Which biaxial strain in the (001) plane gives AlGa4As5 (I-4) the wanted volume per atom

The task is to find the biaxial strain in the (001) plane that gives AlGa4As5 (I-4) a volume per atom of 23.13 Å³ within 0.02 Å³. Each run is an SCAN calculation in GPAW 26.7.0. Calculations can only be done at 0, +0.5, +1 and +1.5 %.

I started at 0 %, which gives 22.82 Å³. So far the value is too low. The next setting follows from the fact that stretching a crystal usually gives it more volume, which points to +0.5 %. Its result is 22.94 Å³.

A linear estimate from the last two points puts the target near +1.29 %. The closest setting that can be run is +1.5 %, and it gives 23.18 Å³. With the target between the values at +0.5 % and +1.5 %, the next setting is +1 %. The result there is 23.06 Å³. The target of 23.13 Å³ lies between the results for the neighbouring settings +1 % and +1.5 %, but neither is within the tolerance. The closer one is +1.5 %, at 23.18 Å³. A straight line between the two results reaches the target at about +1.29 %.